Finding the right biaxial strain in the (001) plane for a chosen band gap in Ba2HfTiO6 (P4/mmm)

The goal is a band gap of 1.930 eV for Ba2HfTiO6 (P4/mmm), give or take 0.006 eV. The question is what biaxial strain in the (001) plane gets there. We use TPSS calculations in VASP to find out. These calculations start from structures that were already relaxed with HSE06. Runs were possible at a fixed set of settings only. These were -1.5, -0.75, 0, +0.75 and +1.5 %.

The search begins at +0.75 %, with a result of 1.892 eV. The result is below the target. We need a second point to learn the direction. At 0 %, we get 1.932 eV. This is close enough to the target of 1.930 eV. The search stops after two runs.